## Determination of the strain along [1-100] under uniaxial stress yielding a specified mean nearest-neighbour distance for Zn3CdSe2S2 (P3m1)

For Zn3CdSe2S2 (P3m1), the strain along [1-100] under uniaxial stress that brings the mean nearest-neighbour distance to 2.4405 Å within 0.0003 Å was sought through calculations with PBE in GPAW 26.7.0. Runs are restricted to the settings -2.4, -1.2, 0, +1.2 and +2.4 %.

A first run was made at 0 % and gave 2.4400 Å. Because stretching a crystal usually moves its atoms apart, a value that is too low indicates on which side the next setting should lie. Accordingly, +2.4 % was tried, with a result of 2.4427 Å. Since the target falls between the values obtained at 0 % and +2.4 %, the next run was placed at +1.2 %, giving 2.4415 Å. The search was concluded without success. Neighbouring settings 0 % and +1.2 % give results on either side of 2.4405 Å, but outside the tolerance. A linear estimate puts the target at roughly +0.4 %, while the best available result is 2.4400 Å, for 0 %.